### Searching among films with (11-20) faces for a given surface energy

One of 13 films with (11-20) faces is wanted whose surface energy is 0.810 J/m² within 0.030 J/m². The surface energy comes from PET-OMAD-S runs in UPET, one crystal per run.

The candidates and their mean nearest-neighbour distances, as obtained in earlier calculations:

<table>
<tr><th>candidate</th><th>crystal structure</th><th>film</th><th>mean nearest-neighbour distance (Å)</th></tr>
<tr><td>AgInTe2(11-20)</td><td>R3m</td><td>6.9 Å</td><td>2.73</td></tr>
<tr><td>Si3C(11-20)</td><td>R3m</td><td>6.8 Å</td><td>1.98</td></tr>
<tr><td>AlInSbAs(11-20)</td><td>P3m1</td><td>13.0 Å</td><td>2.54</td></tr>
<tr><td>AlInSbP(11-20)</td><td>R3m</td><td>8.4 Å</td><td>2.50</td></tr>
<tr><td>CuScO2(11-20)</td><td>P6_3/mmc</td><td>6.5 Å</td><td>1.85</td></tr>
<tr><td>MgZnCd2S4(11-20)</td><td>P3m1</td><td>8.0 Å</td><td>2.38</td></tr>
<tr><td>SiGe6C(11-20)</td><td>P3m1</td><td>5.7 Å</td><td>2.23</td></tr>
<tr><td>GaIn2P3(11-20)</td><td>P3m1</td><td>8.1 Å</td><td>2.43</td></tr>
<tr><td>SrAl2Si2(11-20)</td><td>P-3m1</td><td>10.4 Å</td><td>2.61</td></tr>
<tr><td>GeSn3C2(11-20)</td><td>P3m1</td><td>3.7 Å</td><td>2.16</td></tr>
<tr><td>BaAgAs(11-20)</td><td>P6_3/mmc</td><td>9.1 Å</td><td>2.78</td></tr>
<tr><td>ZnAlSbTe(11-20)</td><td>R3m</td><td>6.5 Å</td><td>2.61</td></tr>
<tr><td>TiB2(11-20)</td><td>P6/mmm</td><td>9.1 Å</td><td>1.92</td></tr>
</table>

In earlier results for films with (11-20) faces, mean nearest-neighbour distances and surface energies mostly move in opposite directions: a larger mean nearest-neighbour distance, a lower surface energy. The selection follows this trend.

ZnAlSbTe(11-20) comes first and gives 0.481 J/m². Too low, so next comes a crystal with a smaller mean nearest-neighbour distance: AlInSbP(11-20), at 2.50 Å. It gives 0.415 J/m². With AlInSbP(11-20) the result moved the wrong way, which shows that the mean nearest-neighbour distance does not account for everything. Since that is too low, MgZnCd2S4(11-20), with a smaller mean nearest-neighbour distance of 2.38 Å, is next. Result: 0.403 J/m². MgZnCd2S4(11-20) gives a result further from the target than its mean nearest-neighbour distance would suggest. The mean nearest-neighbour distance is not all that counts, and the search goes on. Since that is too low, SiGe6C(11-20), with a smaller mean nearest-neighbour distance of 2.23 Å, is next. Result: 0.792 J/m². This is the crystal that was looked for. Total: four runs.